For KNa2Sb (Heusler), we look for the biaxial strain in the (001) plane that brings the density to 3.054 g/cm³, within 0.006 g/cm³. Each setting is calculated with PBEsol, using VASP. The calculations are limited to -1.6, -0.8, 0, +0.8 and +1.6 %, and no other settings are possible.

At 0 % the result is 3.025 g/cm³. So far the result is too low. From physics we know that stretching a crystal usually lowers its density. Following that, the next run is at −1.6 %, which gives 3.080 g/cm³. From the last two results, a straight line meets the target at roughly −0.84 %. The run at −0.8 %, the closest available, gives 3.053 g/cm³. The result falls within the tolerance. No further runs are needed.

All runs from this search are collected below in the order they were carried out.

```json
[
  {"strain (%)": 0, "density (g/cm³)": 3.025},
  {"strain (%)": -1.6, "density (g/cm³)": 3.080},
  {"strain (%)": -0.8, "density (g/cm³)": 3.053}
]
```